We need the strain along [010] under uniaxial stress that brings the mean nearest-neighbour distance of Al2SbAs (Pmn2_1) to 2.5212 Å, within 0.0009 Å. Runs are made with MACE-MPA-0 in MACE. The run grid is fixed at -4.5, -3, -1.5 and 0 %. Points between these settings cannot be run.

The first run is at -3 %. It gives 2.5087 Å. It is known that stretching a crystal usually moves its atoms apart. The value is too low, so -1.5 % is the next setting. It gives 2.5144 Å. By a straight line through the last two results, the target lies at about +0.3 %. Closest setting: 0 %. It gives 2.5208 Å. Result accepted: 0 %, with 2.5208 Å. Total: three runs.